Task for GeSnSe2S2 (single layer): tune the strain along a shortest lattice vector under uniaxial stress until the mean nearest-neighbour distance hits 2.5366 Å, within 0.0005 Å. All runs use PBEsol in SIESTA. The only settings we can calculate are -2, -1, 0, +1 and +2 %.

At +2 % the calculation returns 2.5428 Å. So far the value is too high, and stretching a crystal usually moves its atoms apart. This points to +1 % as the next setting. It gives 2.5403 Å. We continue in the same direction, to 0 %, since the last step falls short. Result: 2.5378 Å. Right direction, too short a step. The next run at -2 % gives 2.5324 Å. Since the results at -2 % and 0 % bracket the target, we try -1 %, which lies in between, and get 2.5351 Å. No setting meets the target. The neighbouring settings -1 % and 0 % bracket 2.5366 Å, yet both miss the tolerance. 0 % comes closest at 2.5378 Å, and linear interpolation puts the target near -0.4 %.